The aim was to find the biaxial strain in the (001) plane for which W2MoSi6 (C222) has a density of 8.67 g/cm³, to a tolerance of 0.01 g/cm³. Calculations were carried out with PBEsol in the unnamed plane-wave code. Runs are available at -1, -0.5, 0, +0.5 and +1 % and at no other settings.

At 0 %, the initial run gave a value of 8.78 g/cm³. The current result was too high, and given that stretching a crystal usually lowers its density, the appropriate next setting was +1 %. This run returned 8.67 g/cm³. This meets the target: at +1 %, the value is 8.67 g/cm³, reached after two runs.